## Finding the share of Ga replaced by In that gives GaAs (zinc blende) the wanted density

Target: a density of 5.084 g/cm³ for GaAs (zinc blende), within 0.010 g/cm³, to be reached by adjusting the share of Ga replaced by In. Runs use MACE-MPA-0 in MACE. Runs are possible only at 0, 25, 50, 75 and 100 %.

Starting at 100 %: 5.300 g/cm³.

75 % comes next, because the first run, made at an extreme setting, gave too high a value and left settings on one side only. Result: 5.248 g/cm³.

The step helped but fell short. Continuing to 50 % gives 5.183 g/cm³.

The last change moved toward the target without reaching it, so 0 % is next and gives 5.082 g/cm³.

Target reached within the tolerance after four runs, so no further runs are needed.

Interpolated between runs, the point of exactly 5.084 g/cm³ lies near 1.0 %.